Finding the share of P replaced by As that gives Al2GaP3 (Imm2) a chosen bulk modulus

Using the unnamed code with PBE, runs at several values of the share of P replaced by As are made until the bulk modulus of Al2GaP3 (Imm2) is within 0.80 GPa of 65.26 GPa. Runs are available only at the following settings: 0, 33.3, 66.7 and 100 %.

The search starts at 33.3 %, which gives 75.46 GPa. Too high so far. To find out which way to move, a second run is done at 100 %, with a result of 65.15 GPa. This meets the target: 100 %, with 65.15 GPa. By interpolation between the runs, 65.26 GPa exactly corresponds to about 99.3 %.